Which of 12 crystals that contain chlorine reaches a minimum direct gap of 3.2 eV, within 0.2 eV? We compute candidates one by one using HSE06@PBE in GPAW 26.7.0. We take structures that were relaxed beforehand with r2SCAN, not with the method of these calculations. Known beforehand for all candidates, the mean atomic mass is:

```
candidate    structure  mean atomic mass (u)
Ag5Cl4F         I4/mmm                  70.0
InCl3             R-3c                  55.3
GaCdS2Cl          P2/m                  56.3
NaLiSn4Cl10       I422                  53.7
Sr2NCl            R-3m                  56.2
In2ICl          P4/mmm                  98.0
RbSe3Cl            R3m                  71.6
PbClF           P4/nmm                  87.2
K2SnCl6         P4/mnc                  45.5
KCl          rock salt                  37.3
CsCl         rock salt                  84.2
YClO            P4/nmm                  46.8
```

Among crystals that contain chlorine, a higher mean atomic mass mostly goes with a smaller minimum direct gap, according to earlier results. The search uses this to pick candidates. We begin the search at K2SnCl6, which yields 4.1 eV. Above target, so a higher mean atomic mass is next: InCl3 (55.3 u) gives 3.3 eV. That matches 3.2 eV, and the search ends with this crystal after two runs.